# Screening crystals with the antifluorite structure by band gap

Here we search among 8 crystals with the antifluorite structure for one with a band gap of 3.26 eV, within 0.07 eV. Each candidate is calculated in turn with G0W0@PBE in ABINIT 10.8.3. We took the crystal structures as relaxed beforehand with PBE. Each candidate comes with a known mean atomic mass, as listed below.

| candidate | mean atomic mass (u) |
|---|---|
| Rb2S | 68 |
| Li2O | 10 |
| K2Te | 69 |
| Na2Te | 58 |
| Li2Te | 47 |
| Li2S | 15 |
| Cs2S | 99 |
| Li2Se | 31 |

Within crystals with the antifluorite structure, earlier results show the mean atomic masses and band gaps mostly moving in opposite directions, with a higher mean atomic mass usually meaning a smaller band gap. This is what guides our choice.

The first candidate is K2Te, and its band gap comes out as 3.70 eV. Too high, so we move to a higher mean atomic mass and try Cs2S (99 u). Its result is 3.22 eV. Its value matches the target of 3.26 eV within the tolerance, so this is the crystal the search was meant to find.